The aim is to find the pressure at which the density of states near the Fermi level of LiZr2Hf (Pmm2) reaches 1.18 states/eV per atom, within 0.01 states/eV per atom. Calculations with PBE in FLEUR MaX-R8.1 are used to answer this. The geometries come from an earlier relaxation with PBEsol. Because the runs were restricted to 0, 1.5, 3, 4.5 and 6 GPa, intermediate settings are not considered here.

At 6 GPa, the initial calculation yields 1.12 states/eV per atom. Because the opening run at the extreme end of the range already produced a value below the target, the search could move in one direction only. At 3 GPa the result was 1.16 states/eV per atom.

Drawing a straight line through the two most recent results puts the target near 1.5 GPa. The closest setting that can be used, 1.5 GPa, yields 1.18 states/eV per atom. In total three runs were needed, as this result falls within the tolerance.